Aim: find the thickness of a film with (10-10) faces at which the band gap of ZnO (wurtzite) reaches 1.411 eV, within 0.020 eV. Calculations with r2SCAN in the unnamed code answer this. Only the settings 5.7, 8.5, 11.4 and 14.2 Å can be computed.

The search starts at 14.2 Å. The result is 1.218 eV. Run 1 was at an end of the available range. The value was too low. The search continues on the one remaining side. Setting 11.4 Å gives 1.287 eV. The last step went the right way, but not far enough. The next run is at 5.7 Å. It gives 1.675 eV. Between 5.7 Å and 11.4 Å the value crosses the target. A run at 8.5 Å follows and gives 1.402 eV. This matches 1.411 eV within the tolerance. The search stops after four runs.